Thickness of a film with (110) faces required for a given ionisation energy of AlSb (zinc blende)

At which thickness of a film with (110) faces does the ionisation energy of AlSb (zinc blende) equal 4.650 eV, within 0.004 eV? PBE calculations in GPAW 26.7.0 are used to answer this. The crystal structures had been relaxed with PBEsol before these calculations. Runs are available at 4.4, 8.7, 13.1 and 17.4 Å and at no intermediate or further settings.

The run at 4.4 Å is the first and gives 4.937 eV.

The first run used a setting at one end of the available range, and the result was too high. Only settings on one side are therefore left, and 13.1 Å was run next. It gave 4.660 eV.

Continuing in the same direction to 17.4 Å gives 4.651 eV, as the previous step was too short.

The result is within the tolerance, which ends the search. In total, three runs were needed.